Here we search for one setting. What biaxial strain in the (010) plane brings the volume per atom of Zr3HfO8 (Pmm2) to 11.648 Å³? We accept any result within 0.020 Å³. The runs use the unnamed code with PBE. The answer must come from the settings we can actually run. Those are 0, +1, +2 and +3 %, and only those.

First try: 0 %. This gives 11.508 Å³. Physics tells us that stretching a crystal usually gives it more volume. The value is too low, so we step to +2 %. The result is 11.787 Å³. A linear estimate gives about +1.0 %. We pick +1 %, the closest available setting. The run gives 11.647 Å³. That meets the tolerance. No further runs are needed.